The task is to find, among 16 crystals that contain lithium, a crystal with a formation energy of -0.57 eV/atom within 0.10 eV/atom. We calculate one candidate after another with SevenNet-0, using SevenNet.

Earlier calculations supply the mean nearest-neighbour distance for all candidates, and I list them here.

```
candidate      structure  mean nearest-neighbour distance (Å)
Na3LiTa4O12          R32                                2.064
Ca4Li5Al3           P2/m                                3.028
NaLi3Ta4O12          R32                                2.018
Li2ScAlO4          P-3m1                                1.854
LiMg5O3F5            R3m                                2.005
LiMgAlF6           P-31c                                1.876
Ba2LiRuO6          Fm-3m                                2.137
NaLiMgGeO4          C2/m                                2.011
LiNbBi2O6             Pm                                2.042
LiAu           CsCl type                                2.716
LiTi2GaO6         P4/mmm                                2.069
LiAlO2            Pna2_1                                1.835
LiScZn4Ge4          P4mm                                2.577
Na3Li4AgS4         P-43m                                2.665
SrLi2Nb2O7        I4/mmm                                2.063
Li2Ta3NbIn2N8       C222                                2.158
```

Among crystals that contain lithium, a larger mean nearest-neighbour distance mostly goes with a higher formation energy, according to earlier results. This guides which candidate I pick next. The search opens with LiMgAlF6, which gives -3.40 eV/atom. With the result below the target, we turn to a larger mean nearest-neighbour distance. The candidate LiAu has a mean nearest-neighbour distance of 2.716 Å and gives -0.52 eV/atom. This matches -0.57 eV/atom within the tolerance, so the search ends here after two runs.